Screening crystals that contain magnesium for a target band gap

Calculations with rev-vdW-DF2 in CP2K 2026.2 were run on one candidate at a time to find which of 10 crystals that contain magnesium had a band gap of 1.81 eV, within 0.20 eV.

The following values of mean nearest-neighbour distance, one per candidate, came from earlier calculations.

```
candidate          mean nearest-neighbour distance (Å)
Mg3As2 (Pn-3m)                                   2.713
MgSc2Se4 (spinel)                                2.626
MgZn3Se4 (P-43m)                                 2.502
MgO (P4/mmm)                                     1.998
MgCO3 (R-3c)                                     1.469
BaMg2Sb2 (P-3m1)                                 3.052
MgH2O2 (P-3m1)                                   1.208
Mg2SbN3 (Cmc2_1)                                 2.044
Sr3MgSe4 (Pm-3m)                                 3.077
Mg3ZnSe4 (R-3m)                                  2.740
```

The choice was guided by earlier results for crystals that contain magnesium: in most of them, a larger mean nearest-neighbour distance came with a smaller band gap. For the first candidate, BaMg2Sb2, the calculated band gap was 0.98 eV. The result was below the target, so the next candidate had a smaller mean nearest-neighbour distance. This was Mg3As2 (2.713 Å), which gave 0.16 eV. Mg3As2 went against the expected trend, moving the result away from the target. Since mean nearest-neighbour distance did not account for this alone, the search continued. Being too low, the value called for a crystal with a smaller mean nearest-neighbour distance. Mg2SbN3, at 2.044 Å, was chosen and gave 1.33 eV. To bring the value up toward the target, MgO was taken next for its smaller mean nearest-neighbour distance of 1.998 Å. The result was 1.81 eV. With a result within the tolerance around the target of 1.81 eV, this crystal was taken as the match after four runs.